We screen 11 crystals that contain sodium for a shear modulus of 3.6 GPa, with a tolerance of 0.6 GPa. Each calculation uses PET-OMat-S in UPET 0.3.1 and treats a single candidate.

Previous calculations provide the mean nearest-neighbour distance for all candidates. The table below collects them.

| candidate | structure | mean nearest-neighbour distance (Å) |
|---|---|---|
| Na4Ca2CS2 | P4/mmm | 2.609 |
| NaCuSe | P4/nmm | 2.703 |
| Ba6Na2PN | P-3m1 | 3.146 |
| NaH | rock salt | 2.415 |
| NaScZn4P4 | P2/m | 2.473 |
| Na2NiF6 | Fm-3m | 1.996 |
| NaGe2 | CdI2 type | 2.735 |
| Ba2NaLiSb2 | P-62m | 3.293 |
| NaSc3HgSbAs3 | R3m | 2.731 |
| NaSc3HgSb2As2 | Cmm2 | 2.750 |
| Na6SiS | P-6m2 | 2.945 |

Earlier results for crystals that contain sodium show that a larger mean nearest-neighbour distance mostly goes with a lower shear modulus. This trend guides the choice of candidates.

The first candidate is NaSc3HgSbAs3. Its shear modulus comes out as 11.9 GPa.

The result is too high. We therefore pick a crystal with a larger mean nearest-neighbour distance: Na6SiS, at 2.945 Å. It gives 4.2 GPa.

This crystal is therefore the one sought, and the search ends.